Which of these 10 crystals that contain manganese has a net spin moment per atom of 1.071 μB, give or take 0.050 μB? We work through them one by one with PBE runs in FLEUR MaX-R8.1. Before these calculations, all structures had been relaxed with LDA. Below is the density of states near the Fermi level per candidate, as found in earlier calculations.

\begin{tabular}{lr}
\hline
candidate & DOS within 0.2 eV of the Fermi level (states/eV per atom) \\
\hline
MnSiSb2 (P3m1) & 0.5 \\
MnNi3 (Cu3Au type) & 1.1 \\
MnGaPt (P6\_3/mmc) & 0.5 \\
LaMn2BiSb (P3m1) & 0.6 \\
MnAl2Ni (P4/mmm) & 0.4 \\
Mn2FeCo (Pmmm) & 1.3 \\
TiMnPb2O6 (P4/mmm) & 0.1 \\
Mn2Al2GePb (P4mm) & 0.6 \\
MnIr (P4/mmm) & 0.9 \\
MnRh (CsCl type) & 0.7 \\
\hline
\end{tabular}

Among crystals that contain manganese, a higher density of states near the Fermi level mostly goes with a larger net spin moment per atom in earlier results. We use that to guide the choice. Mn2Al2GePb goes first and gives 0.549 μB. That falls short. Trying a higher density of states near the Fermi level with MnIr (0.9 states/eV per atom) gives 0.524 μB. The result for MnIr goes against the guide, so there is more at play than density of states near the Fermi level. We keep going. Since the result is too low, a candidate with a higher density of states near the Fermi level is chosen. Mn2FeCo has a density of states near the Fermi level of 1.3 states/eV per atom and gives 1.600 μB. A straight line through the last two results puts the target at a density of states near the Fermi level of about 1.1 states/eV per atom. Of those left, MnNi3 (1.1 states/eV per atom) is closest, and it gives 1.095 μB. That matches 1.071 μB within the tolerance, so this is our crystal.